The question is which of 15 crystals that contain oxygen has a transverse speed of sound within 0.10 km/s of 2.76 km/s. PET-OMat-S calculations in UPET 0.3.1 are done for one candidate at a time.

From earlier calculations, the volume per atom of each candidate is known. The values are given in the following table.

| candidate | volume per atom (Å³) |
|---|---|
| Nb3MoO8 (Cmmm) | 12.41 |
| VMnO4 (Cmmm) | 10.04 |
| LaEuV2O8 (I-4m2) | 15.21 |
| La2AlFeO6 (Fm-3m) | 11.22 |
| SiO2 (Pbcn) | 7.89 |
| Tl2MoO6 (P-31m) | 13.25 |
| MnSiO4 (Cmmm) | 8.83 |
| Ti2TaRuO8 (Pmmm) | 11.15 |
| LaScAl2O6 (P-3m1) | 12.11 |
| ScGaIn2O6 (P-6m2) | 12.63 |
| CdCu3O4 (Pm-3m) | 10.81 |
| Ti2MnSnO6 (R3) | 11.94 |
| La2TiRuO6 (R-3) | 12.44 |
| MgCo3O4 (Amm2) | 12.88 |
| TaVMoO8 (P1) | 13.81 |

The choice was guided by earlier results for crystals that contain oxygen, in which a larger volume per atom mostly comes with a lower transverse speed of sound.

The first calculation is for LaScAl2O6 and gives 3.84 km/s. Too high a value calls for a larger volume per atom. The next candidate, TaVMoO8 with 13.81 Å³, gives 3.28 km/s. The result is too high, so a crystal with a larger volume per atom is chosen next: LaEuV2O8, with 15.21 Å³. It gives 2.80 km/s. This is the crystal being searched for, and the search ends after three runs.